## Search for a target effective hole mass among crystals that contain selenium

The aim is a crystal among 11 crystals that contain selenium whose effective hole mass is 0.79 mₑ, within 0.03 mₑ. The effective hole mass is obtained with LDA in CP2K for one candidate after another. Geometries were taken from a prior relaxation with r2SCAN+D3(BJ).

Earlier calculations give the minimum direct gap for every candidate, as listed below.

| candidate | minimum direct gap (eV) |
|---|---|
| GaSe (P6_3/mmc) | 0.699 |
| In2TeSe (C2/m) | 0.559 |
| Ga3InSe4 (P3m1) | 0.431 |
| Al2Ga6TeSe7 (P3m1) | 0.475 |
| Mo5Te2Se8 (Cm) | 1.333 |
| Ga5In3Se6S2 (P3m1) | 0.543 |
| Ga3In3Te4Se2 (Cm) | 0.455 |
| MoSeS (P-3m1) | 0.718 |
| MoSeS (Cm) | 1.379 |
| SeC2S2N2 (Pnma) | 2.140 |
| BiSbTe2Se (Cm) | 0.400 |

Among crystals that contain selenium, a larger minimum direct gap has mostly gone with a larger effective hole mass in earlier results. The search uses this to pick the next candidate. The first candidate is MoSeS (Cm), with an effective hole mass of 0.83 mₑ. With the value too high, the next candidate is Mo5Te2Se8, with a smaller minimum direct gap (1.333 eV). It yields 0.99 mₑ. The result for Mo5Te2Se8 moved away from the target, against the rule of thumb. So the minimum direct gap is not all that counts, and the search goes on. Since the value is above the target, GaSe is chosen for its smaller minimum direct gap of 0.699 eV. Its result is 0.20 mₑ. Since the value is below the target, MoSeS (P-3m1) is chosen for its larger minimum direct gap of 0.718 eV. Its result is 0.81 mₑ. This crystal satisfies the target, and no further candidates are needed.